Runs in MACE with MACE-MPA-0 are used to find the thickness of a film with (100) faces at which the mean nearest-neighbour distance of Mg3Br4F2 (I4/mmm) comes to 2.246 Å, to within 0.002 Å. Calculations are limited to 3.9, 7.8, 11.8 and 15.7 Å.

A first run is made at 11.8 Å. It gives 2.270 Å.

Too high. The direction is not yet known, so a second run is made at 7.8 Å. It gives 2.269 Å.

Closer, but not there yet. Going on to 3.9 Å gives 2.245 Å.

This lies close enough to the target of 2.246 Å, and the search stops after three runs.